We look for the biaxial strain in the (001) plane that brings the volume per atom of AlFe3Ni3Sb (Amm2) to 11.806 Å³. A deviation of 0.020 Å³ is allowed. The method is PBEsol, in VASP. The choice of setting is limited to -1.5, -0.75, 0, +0.75 and +1.5 %.

The calculation at 0 % comes first. It gives 11.999 Å³. The current value is too high. Physics tells us that stretching a crystal usually gives it more volume. This points to −0.75 %, which gives 11.895 Å³. The last two runs give a straight line. It reaches the target at about −1.39 %. We run at −1.5 %, the nearest setting, and get 11.795 Å³. The result is close enough to 11.806 Å³. The search ends after three runs.